Search over biaxial strain in the (100) plane for a target volume per atom of Ge2TeS (Cm)

The question addressed is at which biaxial strain in the (100) plane the volume per atom of Ge2TeS (Cm) reaches 21.95 Å³, within 0.02 Å³. This is answered by LDA calculations in VASP. Calculations can be carried out only at the following settings: -2.25, -1.5, -0.75 and 0 %.

A first run was made at 0 %, giving 22.26 Å³. It is known that stretching a crystal usually gives it more volume. As the current value is too high, -0.75 % is chosen for the next run, and a value of 22.10 Å³ is obtained.

Drawing a straight line through the last two results gives about -1.45 % for the target. At -1.5 %, the nearest setting available, 21.95 Å³ was found. The tolerance is met, so the search is ended here.